The task is to find, among 10 crystals of space group C2, one with a band gap of 1.59 eV, within 0.10 eV. Candidates are calculated one by one with PBEsol in GPAW 26.7.0. The table lists the formation energy of each candidate. The values come from earlier calculations.

```
candidate         formation energy (eV/atom)
CdSi2PbO7                            -1.9619
AuBiP2O7                             -1.6029
HfTiSe2S2                            -0.9892
CdAu10Sn                             -0.0819
ScHf2AlO7                            -3.3147
Cd2Ge2Bi3P                            0.1247
Cd2Cu2Ag2GeSnSe8                     -0.2982
LuBiSb                               -0.5426
MgHgAs2O7                            -1.3492
TiC3O8                               -1.4623
```

Among crystals of space group C2, earlier results link the two properties. When the formation energy is higher, the band gap is mostly smaller. The choice follows this.

The search begins with ScHf2AlO7, whose band gap is 4.01 eV.

The last result is too high. So a crystal with a higher formation energy is next: TiC3O8, with -1.4623 eV/atom. It gives 2.55 eV.

A straight line through the last two results puts the target at a formation energy of about -0.2443 eV/atom. Of the candidates left, Cd2Cu2Ag2GeSnSe8 comes nearest, at -0.2982 eV/atom. It gives 0.00 eV.

Draw a straight line through the last two results. The target falls at a formation energy of roughly -1.0241 eV/atom. Next: HfTiSe2S2, with -0.9892 eV/atom. It gives 1.28 eV.

Linear estimate from the last two results: a formation energy of about -1.1566 eV/atom. The nearest remaining candidate is MgHgAs2O7 (-1.3492 eV/atom). Result: 1.64 eV.

The tolerance is met, so this is the crystal we wanted.